We ask which of 11 crystals of space group P3m1 has a volume per atom of 13.794 Å³, within 0.600 Å³. The volume per atom is calculated with revPBE in SIESTA 5.4.2, one candidate at a time. We start from the mean atomic mass of the candidates, which is known and listed here.

| candidate | mean atomic mass (u) |
|---|---|
| MgSnP2 | 51.2 |
| ScGaN2 | 35.7 |
| LiCrAsI | 65.2 |
| Al2AsP | 40.0 |
| Y3GaN4 | 49.1 |
| ZnSiN2 | 30.4 |
| GeSnPb2 | 151.4 |
| AlGaIn2N4 | 47.8 |
| In2AsP | 83.9 |
| Al3P2N | 26.2 |
| Ga2AsP | 61.3 |

Within crystals of space group P3m1, earlier results link a higher mean atomic mass to a larger volume per atom in most cases, which offers a guide for the search. A first calculation on GeSnPb2 yields 38.377 Å³. This is too high, so a crystal with a lower mean atomic mass is chosen next: Al2AsP, with a mean atomic mass of 40.0 u. It gives 22.621 Å³. Since the value is too high, we move to a crystal with a lower mean atomic mass, namely ZnSiN2 at 30.4 u. Its result is 10.969 Å³. From a linear estimate based on the last two results, the target should lie at a mean atomic mass near 32.7 u. The nearest remaining candidate, ScGaN2 at 35.7 u, gives 13.509 Å³. This crystal is therefore the one being looked for, and the search stops.